The question is which of 10 crystals of space group P2/m that contain copper has a density of 9.06 g/cm³, within 0.40 g/cm³. The density is calculated with PBEsol in GPAW 26.7.0, one candidate at a time. The mean atomic mass is already known for each candidate. It is listed below.

| candidate | mean atomic mass (u) |
|---|---|
| Al3CuAg | 50 |
| VCuBr2F | 59 |
| VCuI2F | 77 |
| In4CuAu3 | 139 |
| AlNiCu2 | 53 |
| CoCuPt2 | 128 |
| Al5Cu | 33 |
| CuAu3Bi4 | 186 |
| VCuCl2F | 41 |
| CuAu3Sn4 | 141 |

The choice of candidate relies on earlier results for crystals of space group P2/m that contain copper. In those results, the density is mostly higher where the mean atomic mass is higher.

First, VCuCl2F is calculated. It gives 3.91 g/cm³.

The last result is too low. A higher mean atomic mass should help, so CoCuPt2 (128 u) is calculated. It gives 15.97 g/cm³.

From a straight line through the last two results, the mean atomic mass should be about 78 u. VCuI2F, with 77 u, is the nearest one left. It gives 5.62 g/cm³.

The search ends here without a match. Based on the results so far and the rule that guided the search, the wanted crystal should have a mean atomic mass between 77 u and 128 u. None of the untried candidates falls in that range. The closest result was that of VCuI2F, at 5.62 g/cm³.